## Finding the share of Ge replaced by Si that gives Ge2SnN4 (Pm) the wanted density

Which share of Ge replaced by Si gives Ge2SnN4 (Pm) a density of 5.220 g/cm³, within 0.070 g/cm³? Calculations with PBEsol in the unnamed code settle this. The workflow accepts only 0, 25, 50, 75 and 100 % as settings, so the answer has to come from this list.

The first run, at 50 %, gives 5.070 g/cm³. The result falls short, and a single run does not tell us which way to move. A run at 100 % gives 4.559 g/cm³. A straight line through the last two runs reaches the target at about 35 %. The nearest available setting is 25 %, which gives 5.400 g/cm³. The search ends without a match. The neighbouring settings 25 % and 50 % bracket 5.220 g/cm³, yet both results miss the tolerance. 50 % comes closest at 5.070 g/cm³, and linear interpolation between the two puts the target at about 39 %.